Screening crystals of space group R-3m for a target band gap

We search 14 crystals of space group R-3m for one with a band gap of 2.0 eV (to within 0.2 eV), calculating candidates one by one with G0W0@PBE in VASP. The geometries used here come from earlier relaxations with PBEsol.

The candidates and their known mean atomic mass are as follows.

```
candidate  mean atomic mass (u)
YInN2                     57.94
LiRhO2                    35.46
LiYSe2                    63.45
CuScO2                    35.12
HgPtF6                    63.71
NaCu3O2                   40.94
NaBiS2                    74.02
BaCdF4                    54.29
LiYTe2                    87.76
LiSbSe2                   71.66
LiYS2                     39.99
Na2HCl                    20.61
LaAlH6                    21.49
GaAlN2                    31.18
```

Since earlier results for crystals of space group R-3m mostly pair a higher mean atomic mass with a smaller band gap, we choose candidates accordingly. The first result, for Na2HCl, is 6.5 eV. The value is above the target. The next candidate should have a higher mean atomic mass. NaBiS2 has 74.02 u, and it gives 2.1 eV. This crystal is the one we were looking for, and the search ends here after two runs.